We seek the strain along [010] under uniaxial stress at which W7Mo (C2/m) has a density of 17.95 g/cm³, within 0.01 g/cm³. The answer comes from EAM calculations in LAMMPS 22 Jul 2025. Only the settings -1.6, -0.8, 0, +0.8 and +1.6 % are available for runs.

The first run, at 0 %, gives 18.09 g/cm³. A value that is too high calls for a change of setting. Since stretching a crystal usually lowers its density, the change went toward +0.8 %. This gave 18.02 g/cm³.

The last two runs define a straight line. It meets the target near +1.60 %. The nearest setting we can use is +1.6 %, which gives 17.96 g/cm³. This meets the target of 17.95 g/cm³ within the tolerance. The search ends after three runs.